The aim is to find the biaxial strain in the (001) plane at which LiLaW2O8 (I-4) has a volume per atom of 13.03 Å³ to within 0.02 Å³. Each run is a PET-OMAD-S calculation in UPET 0.3.1. The accessible settings are limited to -3, -2, -1 and 0 %.

The search begins at 0 %, with a result of 13.51 Å³.

The value so far is too high. Since stretching a crystal usually gives it more volume, the next run uses −2 %, which gives 13.18 Å³.

A linear estimate from the last two points gives about −2.9 %. The closest setting available, −3 %, gives 13.02 Å³.

This meets the target within the tolerance, which ends the search.